**A target band gap among crystals that contain nitrogen**

Calculations with PBEsol in Quantum ESPRESSO are made, candidate by candidate, to find which of 10 crystals that contain nitrogen reaches a band gap of 3.07 eV within 0.10 eV. Structural relaxation had been carried out separately, with PBE, prior to these calculations.

The mean atomic mass is already known for each candidate and is listed below.

| candidate | mean atomic mass (u) |
|---|---|
| Al2B4P5N (Cm) | 22.17 |
| TiN (rock salt) | 30.94 |
| ScAlN2 (P3m1) | 24.99 |
| Si3N4 (P31c) | 20.04 |
| Fe2CoRhN (P4/mmm) | 57.51 |
| YSc2N3 (C2/m) | 36.81 |
| Pb2NCl (R-3m) | 115.96 |
| Zr2N2O (I4/mmm) | 45.29 |
| Al2InN3 (Cm) | 35.13 |
| HfV2CN2 (P3m1) | 53.40 |

The choice is guided by earlier results for crystals that contain nitrogen, in which a higher mean atomic mass mostly came with a smaller band gap.

For YSc2N3, the first candidate, a band gap of 0.00 eV is obtained. As the last value lies below the target, Si3N4, with a lower mean atomic mass of 20.04 u, follows. It yields 4.51 eV. By linear estimate, the target corresponds to a mean atomic mass of about 25.39 u. The next candidate is therefore ScAlN2, whose mean atomic mass is 24.99 u. It gives 3.07 eV. The target of 3.07 eV is met, so this is the crystal that was looked for.